**Finding the share of As replaced by N that gives AlAs (zinc blende) a chosen entropy at 298 K**

The aim here is to find the share of As replaced by N that gives AlAs (zinc blende) an entropy at 298 K of 25 J/(K·mol of atoms), within 1 J/(K·mol of atoms). All runs use PBEsol, in VASP. The calculations cover only the settings 0, 25, 75 and 100 %.

At 100 %, the first run gives 10 J/(K·mol of atoms).

Too low a result at the end of the range leaves only one direction open. The first run gave such a result. The next run therefore uses 75 %. It yields 16 J/(K·mol of atoms).

A straight line through the last two runs reaches the target at about 38 %. The nearest setting available is 25 %. It gives 25 J/(K·mol of atoms).

The result is close enough to the target. The search took three runs.